We look for the biaxial strain in the (11-20) plane that brings the volume per atom of S (P3_121) to 24.16 Å³, allowing a deviation of 0.02 Å³. The runs are PBE+D3(BJ) calculations carried out in VASP 6.6.1. Calculations are available only at 0, +0.8, +1.6 and +2.4 %, so the answer has to be chosen from among these settings.

We begin at 0 % and obtain 23.84 Å³. As the value we have is too low, we use the fact that stretching a crystal usually gives it more volume to decide where to go next. This points to +1.6 %, for which the calculation gives 24.16 Å³. Since this lies within the tolerance of the target value, we stop here, having made two runs in total.